At which share of In replaced by Ga does the volume per atom of ScIn3O6 (R3) equal 12.12 Å³, within 0.10 Å³? The question is answered by SevenNet-l3i5 calculations in SevenNet. Runs are restricted to the settings 0, 33.3, 66.7 and 100 %.

The first run, at 0 %, gives 12.94 Å³. At the limit of the range the value obtained was higher than required. The search therefore moves inward to 66.7 %, for which the calculation gives 11.25 Å³. A linear estimate from the last two runs places the target near 32 %. The closest available setting is 33.3 %, which gives 12.11 Å³. As this is within the tolerance of the target value, no further runs were made. The search required three runs.